The aim is to find the share of S replaced by Se at which PbS (rock salt) has a volume per atom of 28.372 Å³ to within 0.200 Å³. Each run is a MACE-MPA-0 calculation in MACE 0.3.16. Calculations are available only at 0, 25, 50, 75 and 100 %.

The first run, at 75 %, gives 29.544 Å³. The value is above the target. To see the direction of change, the next run is at 25 %, which gives 28.055 Å³.

With the target bracketed by the runs at 25 % and 75 %, the run at 50 % gives 28.829 Å³. The search ends without a match. The results at 25 % and 50 %, which are neighbours among the available settings, bracket 28.372 Å³, yet both fall outside the tolerance. 25 % comes closest, at 28.055 Å³. Linear interpolation puts the target near 35 %.

All runs described above are listed below in the order they were made.

| share replaced (%) | volume per atom (Å³) |
|---|---|
| 75 | 29.544 |
| 25 | 28.055 |
| 50 | 28.829 |